Target: density of 5.61 g/cm³, within 0.10 g/cm³, among 11 crystals of space group P3m1 that contain oxygen. Method SevenNet-l3i5, program SevenNet, one candidate per run.

Already available for all candidates is the mean atomic mass:

\begin{tabular}{lr}
\hline
candidate & mean atomic mass (u) \\
\hline
In2CO & 64.41 \\
ZnCd2CuO4 & 52.22 \\
MnZnO2 & 38.08 \\
GaCuSO & 45.33 \\
Ce2LuYO6 & 64.01 \\
ScBiO3 & 60.39 \\
GdScO3 & 50.04 \\
LaAlO3 & 42.78 \\
Cd4SiGeO8 & 48.45 \\
BeCd3O4 & 51.28 \\
Si3CO8 & 18.69 \\
\hline
\end{tabular}

Among crystals of space group P3m1 that contain oxygen, earlier results indicate that a higher mean atomic mass mostly goes with a higher density. The choice of candidates was guided by this.

Starting with BeCd3O4, a density of 5.84 g/cm³ is obtained. Since the result is too high, Cd4SiGeO8 follows, its mean atomic mass being lower at 48.45 u. It gives 5.67 g/cm³. The crystal sought is therefore this one. No further candidates were examined.